The aim is to find, among 12 crystals that contain nitrogen, one with a density of 9.494 g/cm³ within 0.300 g/cm³. Candidates are calculated one at a time with MACE-MPA-0 in MACE. Known values of the mean atomic mass for the candidates are as follows.

| candidate | structure | mean atomic mass (u) |
|---|---|---|
| Au3N | ReO3 type | 151.23 |
| GaInN2 | Pmc2_1 | 53.14 |
| Ti8CN3 | C222 | 36.41 |
| Ti4WMo3C4N4 | P3m1 | 47.95 |
| Ta2W2C3N | Fmm2 | 97.45 |
| LuZrN2 | R-3m | 73.55 |
| YAlIn2N4 | I-4 | 50.19 |
| LaY2N3 | P-3m1 | 59.79 |
| SiGe3Sn2N8 | C2/m | 42.53 |
| Zn2AlPN4 | I-4 | 30.59 |
| TaNF | Cmmm | 71.32 |
| Zr4CN3 | Pmmm | 52.37 |

Among crystals that contain nitrogen, a higher mean atomic mass has in earlier results mostly gone with a higher density. The search makes use of this. The calculation for Au3N, the first candidate, gives a density of 12.448 g/cm³. As the value is above the target, Ta2W2C3N is tried next, having a lower mean atomic mass (97.45 u). It yields 15.067 g/cm³. The result for Ta2W2C3N does not follow the rule of thumb and lies further from the target. Factors other than the mean atomic mass must matter, so the search is continued. Since the result is too high, SiGe3Sn2N8 is chosen next for its lower mean atomic mass of 42.53 u. The result is 6.432 g/cm³. The last two results, joined by a straight line, point to a mean atomic mass near 62.00 u. The closest remaining candidate, LaY2N3 (59.79 u), gives 6.194 g/cm³. With LaY2N3, the value moved the wrong way, despite the guide. The mean atomic mass does not account for everything, and further candidates are calculated. As the value is below the target, LuZrN2 is tried next, having a higher mean atomic mass (73.55 u). It yields 9.690 g/cm³. This lies within the tolerance of the target, and the crystal is the one looked for. The search ends after five runs.